This section finds the biaxial strain in the (010) plane that gives NbVW2S8 (Pmm2) a strain normal to the plane of −0.21 %. The tolerance is 0.04 %. PBE+D3(BJ) calculations in the unnamed code are used. The choice of setting is limited to -1.6, -0.8, +0.8 and +1.6 %.

The search begins at +1.6 %, which gives −0.40 %.

The value so far is too low. Since a crystal that is stretched in a plane usually gets thinner across it, the next setting is −0.8 %. It gives 0.20 %.

Drawing a straight line through the last two results gives about +0.84 %. At +0.8 %, the nearest setting, the result is −0.20 %.

The result meets the target of −0.21 % within the tolerance. The search ends after three runs.